**Locating a specified band gap among crystals of space group C2/c that contain oxygen**

The search covers 14 crystals of space group C2/c that contain oxygen. Target: a band gap of 3.881 eV, tolerance 0.200 eV. Each candidate is calculated separately with PBEsol in Quantum ESPRESSO 7.5. Formation energy for each candidate, from earlier calculations:

```
candidate  formation energy (eV/atom)
Cu2PbO2                        −0.703
Cu2PtO2                        −0.147
CuAg2O3                        −0.289
ZnGeO3                         −1.615
ScGaO3                         −2.607
AlAuO3                         −1.382
Ca2TeO5                        −2.175
Li2TiO3                        −2.729
Li2ZrO3                        −2.819
Li2HfO3                        −2.889
Li2TaNbO6                      −2.661
NaZnBO3                        −1.941
Na2GeO2                        −1.301
NaTaGeO5                       −2.355
```

Earlier results for crystals of space group C2/c that contain oxygen show that a higher formation energy mostly goes with a smaller band gap. This guides the choice among crystals of space group C2/c that contain oxygen.

Starting with Ca2TeO5, the calculated band gap is 2.520 eV. To raise the value, a crystal with a lower formation energy is taken: Li2HfO3, at −2.889 eV/atom. Its result is 4.380 eV. By a linear estimate from the last two results, the target lies at a formation energy near −2.697 eV/atom. Li2TiO3, at −2.729 eV/atom, is the closest remaining candidate and gives 2.483 eV. The last value is too low. Moving to a lower formation energy, the next candidate is Li2ZrO3, with −2.819 eV/atom. It gives 3.888 eV. This crystal is the one sought. The search is complete.